**Finding the biaxial strain in the (0001) plane that gives Si2Ge2PbC (P3m1) a target volume per atom**

For Si2Ge2PbC (P3m1), find the biaxial strain in the (0001) plane that gives a volume per atom of 18.40 Å³, within 0.06 Å³. Method r2SCAN+rVV10, program unnamed. The settings are limited to -1.6, -0.8, 0, +0.8 and +1.6 %.

Run 1, at 0 %, gives 18.69 Å³. Stretching a crystal usually gives it more volume. With the value too high, this points to -1.6 %, which gives 18.14 Å³. The last two points, joined by a straight line, give about -0.84 %. Closest available is -0.8 %, giving 18.42 Å³. This is within tolerance, and the search ends after three runs.